The aim is the pressure that brings the lattice parameter a of H4C4NO (C2/c) to 9.22 Å, within 0.05 Å. Calculations with rVV10 in the unnamed code answer this. Computations were restricted to 0, 1.5, 3 and 4.5 GPa.

Starting at 0 GPa, the result is 9.96 Å.

The current value is too high, and pressure usually shortens the lattice parameters. Accordingly, 3 GPa is tried next and yields 9.24 Å. This meets the target within tolerance, which ends the search.